**A target formation energy among crystals of space group Cm**

We want to find, among 13 crystals of space group Cm, a crystal whose formation energy is -1.2915 eV/atom, allowing 0.0500 eV/atom. The formation energy is calculated for one candidate after another with vdW-DF-cx in SIESTA 5.4.2.

Before choosing, we list the volume per atom of each candidate, which earlier calculations have already provided.

| candidate | volume per atom (Å³) |
|---|---|
| AlGa2As2N | 18.79 |
| Al2Ga2Sb3As | 28.09 |
| MgZnO2 | 12.05 |
| InB2N3 | 10.74 |
| TaWTe2S2 | 21.61 |
| Mg2ZnCdTe4 | 33.35 |
| Ga2In2Sb3As | 30.92 |
| Ge2Sn2Se7S | 24.11 |
| WMoAs2P2 | 16.04 |
| GeSnO2 | 16.05 |
| GeSnTe2 | 29.89 |
| AlGa2As2P | 22.63 |
| GaInSbP | 27.75 |

Among crystals of space group Cm, a larger volume per atom has mostly gone with a higher formation energy in earlier results. We use this to decide which candidate to try.

Our first choice is Ga2In2Sb3As. The result is -0.1234 eV/atom.

Since the value is too high, we pick a candidate with a smaller volume per atom. That is GeSnO2, at 16.05 Å³, which yields -1.2901 eV/atom.

At -1.2901 eV/atom, GeSnO2 lies within the tolerance, so the search ends after two runs.